At which pressure does the lattice parameter a of TiSi5N8 (I-4) reach 6.5009 Å, within 0.0030 Å? This is answered here by calculations with PET-MAD-S 1.6+D3(BJ) in UPET 0.3.1. Keep in mind that runs exist only for 0, 3, 6 and 9 GPa, so the answer must be one of these settings.

The first run, at 0 GPa, gives 6.5423 Å. Because pressure usually shortens the lattice parameters, a result that is too high tells us which side to search on. The next run uses 6 GPa and gives 6.5019 Å. Since this lies within the tolerance, the search is finished.